Finding the biaxial strain in the (0001) plane that gives Ru (hcp) a chosen product of resistivity and mean free path

The aim is to find the biaxial strain in the (0001) plane at which the product of resistivity and mean free path of Ru (hcp) reaches 4.488 ×10⁻¹⁶ Ω m², within 0.010 ×10⁻¹⁶ Ω m². Calculations with PBEsol in the unnamed code answer this. Only the settings -3, -2, -1 and 0 % are accessible in the calculations.

At 0 %, the result is 4.603 ×10⁻¹⁶ Ω m². The first run was made at an extreme setting. Its result was too high. This left only the settings on one side as candidates. The next choice was -2 %, which gave 4.397 ×10⁻¹⁶ Ω m². A straight line through the last two runs reaches the target at about -1.1 %. The nearest available setting is -1 %, which gives 4.492 ×10⁻¹⁶ Ω m². With this result, the target of 4.488 ×10⁻¹⁶ Ω m² is met within the tolerance. The search is complete.